At which share of Al replaced by In does the density of AlN (rock salt) reach 7.0 g/cm³, within 0.2 g/cm³? I answered this with PBE+D3 calculations in CP2K. Runs are possible at 0, 25, 50, 75 and 100 % and at no other settings.

I began with 25 % and got 5.4 g/cm³. That is too low, and one run does not show which way to go, so I tried 75 %. It gives 7.4 g/cm³. The results at 25 % and 75 % fall on either side of the target. A run at 50 % gives 6.4 g/cm³. The two neighbouring settings 50 % and 75 % enclose the target of 7.0 g/cm³, but both results miss it by more than the tolerance. The best I have is 75 %, which gives 7.4 g/cm³. By linear interpolation, the target would sit at about 65 %.